Screening of films that contain cobalt for net spin moment per atom

Among 11 films that contain cobalt, a crystal with a net spin moment per atom of 0.244 μB within 0.050 μB is sought. The net spin moment per atom is obtained for one candidate after another from PBEsol calculations in VASP 6.6.1. The table below lists the density of states near the Fermi level of each candidate, as known from earlier calculations.

| candidate | crystal structure | film | DOS within 0.2 eV of the Fermi level (states/eV per atom) |
|---|---|---|---|
| LaCo2P2(101) | I4/mmm | 7.1 Å | 0.61 |
| Fe2Co5(100) | C2/m | 8.1 Å | 0.92 |
| La2CoCuO6(11-20) | R-3 | 8.2 Å | 0.58 |
| CoNiCu(010) | Imm2 | 3.5 Å | 1.29 |
| CoPdSn2(10-10) | P-3m1 | 3.4 Å | 1.20 |
| Co2CuPt(110) | Pmmm | 6.3 Å | 1.16 |
| Ta2CoRu(110) | P4/mmm | 6.4 Å | 0.82 |
| CrCoSi2(001) | P2_1 | 9.0 Å | 0.63 |
| CoCuAg2(110) | P4mm | 7.7 Å | 0.77 |
| CoO(001) | rock salt | 8.3 Å | 1.49 |
| Al4FeCo(001) | – | 13 Å, Fe at the surface | 0.75 |

Within films that contain cobalt, earlier results show a larger net spin moment per atom for most of those with a higher density of states near the Fermi level. This serves as a guide in choosing among the candidates. Starting with CrCoSi2(001), the calculation yields a net spin moment per atom of 0.430 μB. Since the result exceeds the target, the next candidate should have a lower density of states near the Fermi level. This is La2CoCuO6(11-20) (0.58 states/eV per atom), which gives 0.245 μB. The search is therefore complete, with this crystal as the result after two runs.